Which of 10 crystals of space group P4mm that contain oxygen has a density of 3.3 g/cm³, to within 0.1 g/cm³? The density is calculated for one candidate after another with r2SCAN+D3(BJ) in VASP. The table gives the known mean atomic mass of every candidate.

| candidate | mean atomic mass (u) |
|---|---|
| MgSn5O6 | 59.5 |
| CuSn3O4 | 60.5 |
| SrSnO2 | 59.6 |
| MgHfO3 | 50.2 |
| ZnSn5O6 | 62.9 |
| SnPbO2 | 89.5 |
| ZnCdSnO3 | 57.4 |
| MgTiO3 | 24.0 |
| MgZnSn2O4 | 48.9 |
| CdSnO2 | 65.8 |

Among crystals of space group P4mm that contain oxygen, a higher mean atomic mass has mostly gone with a higher density in earlier results, and the choice here follows this. The search begins with MgHfO3, which gives 6.2 g/cm³. Since the result is too high, MgTiO3 is chosen next for its lower mean atomic mass of 24.0 u, and it gives 3.3 g/cm³. Being within the tolerance, this crystal concludes the search.